The biaxial strain in the (010) plane at which the minimum direct gap of BaSn2PbS4 (C2/m) reaches 0.94 eV, within 0.01 eV, is determined from PBEsol calculations performed with ABINIT 10.8.3. Runs could be performed at 0, +0.5, +1 and +1.5 % only.

The search is started at 0 %, where 0.85 eV is obtained. The value from the first run at an extreme setting was found to be too low, which left settings on one side only. +0.5 % was taken next and gave 0.90 eV. From a straight line through the two most recent results, the target is expected at about +0.90 %. At +1 %, the nearest available setting, 0.94 eV is obtained. The tolerance is therefore satisfied, and the search was completed after three runs.